## Searching among crystals of space group Amm2 for a chosen band gap

Here the search runs over 13 crystals of space group Amm2: the aim is a band gap of 4.4 eV, within 0.2 eV, and each candidate is calculated on its own with HSE06 in VASP 6.6.1. The crystal structures had already been relaxed with r2SCAN before these calculations were made. Each candidate comes with a known mean atomic mass, listed here:

| candidate | mean atomic mass (u) |
|---|---|
| Zr2SnPb3O9 | 71.1 |
| CdCu2SnTeSe3 | 90.3 |
| K6SbPTe8 | 88.0 |
| Zr3GeO8 | 39.5 |
| KScZr2O6 | 36.2 |
| Rb6SbPTe8 | 105.4 |
| Al2In4B2Sb7As | 91.4 |
| Na6SbPTe8 | 82.0 |
| Li6SbPTe8 | 75.9 |
| Sr2TiPbO6 | 52.6 |
| Hf3SnO8 | 65.2 |
| Cu3SbS4 | 55.1 |
| Al2GaInP4 | 45.3 |

Previous results for crystals of space group Amm2 suggest a useful rule: where the mean atomic mass is higher, the band gap is mostly smaller. The search makes use of this.

The first candidate is CdCu2SnTeSe3, with a band gap of 0.4 eV. That is too low, so the next candidate should have a lower mean atomic mass: Al2GaInP4, with 45.3 u. It gives 2.2 eV. To bring the value up, the next choice has a lower mean atomic mass: KScZr2O6, at 36.2 u, giving 5.1 eV. A straight line through the last two results puts the target at a mean atomic mass of about 38.4 u. The nearest of the remaining candidates is Zr3GeO8, at 39.5 u, and it gives 4.4 eV. This crystal is the one the search set out to find.